The strain along a shortest lattice vector under uniaxial stress at which the mean nearest-neighbour distance of MoS2 (single layer) reaches 2.3893 Å, within 0.0004 Å, was determined by calculations with PBEsol in Quantum ESPRESSO. No runs can be made at settings other than 0, +0.75, +1.5 and +3 %.

First, a run at +3 % was made, giving 2.3825 Å.

Since the first run already used an extreme setting and its value came out too low, the search could only continue in one direction. The next run was made at +1.5 %, which gave 2.3869 Å.

A linear estimate from the last two runs puts the target at about +0.68 %, so the nearest setting available, +0.75 %, was used next. It gave 2.3891 Å.

The target of 2.3893 Å is met within the tolerance, so no further runs were needed.